At what biaxial strain in the (0001) plane does the density of Al2GaAs3 (P3m1) come to 4.168 g/cm³, within 0.010 g/cm³? Calculations with GFN1-xTB in tblite answer this. The available settings are limited to -2.4, -1.2, 0, +1.2 and +2.4 %.

The first run, at 0 %, gives 4.299 g/cm³. Our current value is too high, and stretching a crystal usually lowers its density. The search therefore moves to +2.4 %, which gives 4.164 g/cm³. The result is close enough to the target, so we are done after two runs.